Selecting from crystals of space group Fm-3m by linear thermal expansion coefficient at 300 K

We calculate the linear thermal expansion coefficient at 300 K of 15 crystals of space group Fm-3m one after another, with PBEsol in VASP, until one lands within 0.60 ×10⁻⁶/K of 15.00 ×10⁻⁶/K.

From earlier calculations, the candidates have the following formation energies:

```
candidate,formation energy (eV/atom)
Sr6BiSbN2,-0.98
W3Mo,-0.01
Mg2FeH6,-0.38
Ba2TiSnO6,-2.81
LiScAl6,-0.28
CrW3,0.06
VW3,-0.09
V3Cr,-0.04
La6AlInN2,-0.88
RbKMg2F6,-3.30
Ba2ZnMoO6,-2.48
Ca2FeH6,-0.62
Sr2FeH6,-0.58
VMo3,-0.10
Li3Au,-0.37
```

Among crystals of space group Fm-3m, earlier results show that a higher formation energy mostly goes with a smaller linear thermal expansion coefficient at 300 K. This guides the choice. The candidate Li3Au goes first and gives 33.97 ×10⁻⁶/K. That is too high, so the next candidate has a higher formation energy: W3Mo, at -0.01 eV/atom. It gives 4.57 ×10⁻⁶/K. A straight line through the last two results puts the target at a formation energy of about -0.14 eV/atom. Of the remaining candidates, VMo3 comes closest (-0.10 eV/atom) and gives 5.15 ×10⁻⁶/K. The result falls short of the target. We move to a lower formation energy and pick LiScAl6 (-0.28 eV/atom), which gives 14.83 ×10⁻⁶/K. That is within the tolerance, so this crystal is the one sought. The search stops here.